For AuPt (R-3m), the biaxial strain in the (0001) plane giving a volume per atom of 15.996 Å³ within 0.020 Å³ is located with PET-OMAD-S calculations in UPET. Runs are restricted to -1.6, -0.8, 0, +0.8 and +1.6 %, and no other settings can be used.

At -1.6 %, a value of 15.726 Å³ is obtained. It is known that stretching a crystal usually gives it more volume. With the current value too low, -0.8 % was therefore chosen next, and 15.826 Å³ was obtained. A straight line through the last two runs reaches the target at about +0.56 %. The nearest available setting is +0.8 %, which gives 15.996 Å³. Since the target is reached within the tolerance, the search is complete.